# Searching crystals that contain tantalum for a wanted density

This section looks for a crystal among 12 crystals that contain tantalum whose density is 11.467 g/cm³, give or take 0.300 g/cm³. Candidates are calculated one by one with PBEsol in GPAW 26.7.0. Below we list the mean atomic mass, which is already available for all candidates.

\begin{tabular}{lrr}
\hline
candidate & structure & mean atomic mass (u) \\
\hline
YTaSiGeO8 & I-4 & 41.55 \\
Ta2ReMoP4 & P3m1 & 95.99 \\
TiTa2C3 & P-3m1 & 74.30 \\
TiTaVC3 & I4mm & 52.63 \\
Ta2V & Fmmm & 137.61 \\
TaSiSnC & P3m1 & 84.94 \\
ZrTa & P-3m1 & 136.09 \\
TiTaAlC & P6\_3mc & 66.95 \\
ZrTaNbGa9 & Cm & 82.72 \\
Ta3Sn & P6\_3/mmc & 165.39 \\
TaCu3Se4 & P-43m & 85.93 \\
TiTaSiGe & Pm & 82.38 \\
\hline
\end{tabular}

Among crystals that contain tantalum, earlier results indicate that the mean atomic mass and the density tend to rise together. This is used to guide the choice.

1. We begin with Ta3Sn, whose density comes out as 14.902 g/cm³.
2. Too high, so a lower mean atomic mass is called for. The next choice is Ta2V, at 137.61 u, and it yields 14.040 g/cm³.
3. From a linear estimate based on the last two results, the target lies at a mean atomic mass of about 54.69 u. Among those left, TiTaVC3 is nearest (52.63 u) and gives 8.745 g/cm³.
4. A linear estimate through the two most recent results gives a mean atomic mass of about 96.32 u. Of the candidates still available, Ta2ReMoP4 lies nearest at 95.99 u, and its result is 10.809 g/cm³.
5. The last result is too low, which points to a crystal with a higher mean atomic mass. For ZrTa, with 136.09 u, we get 11.389 g/cm³.

So this crystal is the one sought, found in five runs.